Finding the biaxial strain in the (0001) plane at which Ba3BPO3 (P6_3/mmc) reaches a chosen band gap

Calculations with PBEsol in the unnamed code are used to find out which biaxial strain in the (0001) plane brings the band gap of Ba3BPO3 (P6_3/mmc) to 1.26 eV, to within 0.01 eV. Calculations can only be carried out at the following settings: -1, 0, +1 and +2 %.

At 0 %, the first calculation gives 1.29 eV. Because the result is too high and the direction is not yet known, a second run is made at +2 %. This gives 1.22 eV. From the last two runs, a straight line would reach the target near +0.9 %. Since the nearest available setting is +1 %, the next run uses it and gives 1.26 eV. The result is within the tolerance, so the search is complete after three runs.

To make the steps easier to follow, every run described above is listed in the table below in the order it was made.

| strain (%) | band gap (eV) |
|---|---|
| 0 | 1.29 |
| 2 | 1.22 |
| 1 | 1.26 |